To find which of 9 films that contain titanium has a work function of 4.08 eV within 0.03 eV, calculations with PBE in VASP 6.6.1 were carried out candidate by candidate. For each candidate, the mean nearest-neighbour distance is known from previous calculations and is shown in the table below.

```
candidate,crystal structure,film,mean nearest-neighbour distance (Å)
TiAl2(010),Cmmm,6.1 Å,2.74
LiTiO2(110),P4/mmm,10.5 Å,1.99
TiCo(110),CsCl type,4.2 Å,2.39
ZrTiN2(100),Pmmn,4.6 Å,2.02
Hf2TiWSi4(100),–,"7 Å, W at the surface",2.49
TiVSi4(001),P2/c,4.1 Å,2.42
TiCuSn(10-10),P6_3mc,3.8 Å,2.71
TiAl6W(010),C2/m,9.5 Å,2.67
TiTa(110),–,"9 Å, Ti at the surface",2.73
```

In the search, use was made of the tendency, seen in earlier results for films that contain titanium, of a larger mean nearest-neighbour distance to go mostly with a larger work function.

1. First, ZrTiN2(100) was calculated, yielding a work function of 3.47 eV.
2. A crystal with a larger mean nearest-neighbour distance was needed after this low value, and TiCo(110), at 2.39 Å, was calculated, giving 4.04 eV.
3. According to a linear estimate, a mean nearest-neighbour distance of about 2.42 Å is required. The nearest candidate left is TiVSi4(001), at 2.42 Å, which gave 3.86 eV.
4. Against the rule of thumb, TiVSi4(001) led away from the target. The mean nearest-neighbour distance is thus not the sole factor, and further candidates were considered. As the value fell short of the target, Hf2TiWSi4(100), whose mean nearest-neighbour distance is larger at 2.49 Å, was calculated next and gave 4.10 eV.

The search was accordingly concluded, this crystal being the one that was looked for.